Which of 13 films with (11-20) faces that contain sulfur has an electron affinity of 2.79 eV, within 0.10 eV, is determined by calculating the electron affinity of one candidate at a time with r2SCAN in GPAW 26.7.0. The table below lists the band gap of each candidate, taken from earlier calculations.

| candidate | crystal structure | film | band gap (eV) |
|---|---|---|---|
| Pb2SeS(11-20) | R-3m | 4.3 Å | 1.92 |
| Mg3HgSe2S2(11-20) | P3m1 | 10.4 Å | 2.20 |
| KBiS2(11-20) | R-3m | 8.3 Å | 2.37 |
| RbYS2(11-20) | R-3m | 8.2 Å | 2.87 |
| Pb3Se2S(11-20) | P-3m1 | 4.3 Å | 1.88 |
| ZnHgSeS(11-20) | R3m | 4.0 Å | 2.16 |
| ZnHgS2(11-20) | R3m | 7.9 Å | 1.77 |
| CdPbSeS(11-20) | P3m1 | 6.1 Å | 1.41 |
| NaS(11-20) | P6_3/mmc | 11.2 Å | 1.56 |
| Zr2HfS6(11-20) | P-3m1 | 9.4 Å | 0.53 |
| CsLuS2(11-20) | R-3m | 6.0 Å | 2.20 |
| Cd2HgS3(11-20) | P3m1 | 6.2 Å | 1.75 |
| Li2S(11-20) | P6_3/mmc | 3.9 Å | 3.50 |

Within films with (11-20) faces that contain sulfur, earlier results associate a larger band gap mostly with a smaller electron affinity, which guides the choice. The first candidate is CsLuS2(11-20), with a calculated electron affinity of 1.81 eV. The result is too low. The next candidate therefore has a smaller band gap: NaS(11-20), at 1.56 eV, which gives 2.75 eV. This lies within the tolerance, which identifies this crystal as the one sought.